The biaxial strain in the (001) plane at which MgSiO3 (Cmcm) attains a given median optical transition energy

The question is at which biaxial strain in the (001) plane the median optical transition energy of MgSiO3 (Cmcm) reaches 15.04 eV, within 0.03 eV. Calculations with r2SCAN in VASP provide the answer. Only the settings -3, -2, -1 and 0 % can be examined, as the runs are restricted to these values.

The value obtained at 0 %, the starting point, is 14.44 eV.
With the first run placed at one end of the range of settings and its result too low, the remaining candidates all lay on one side, and the following run, at −2 %, gave 14.87 eV.
From the last two runs, a linear estimate puts the target at roughly −2.8 %. The closest setting that can be used is −3 %, where the value is 15.06 eV.
This is close enough to the target of 15.04 eV, and the search ended after three runs.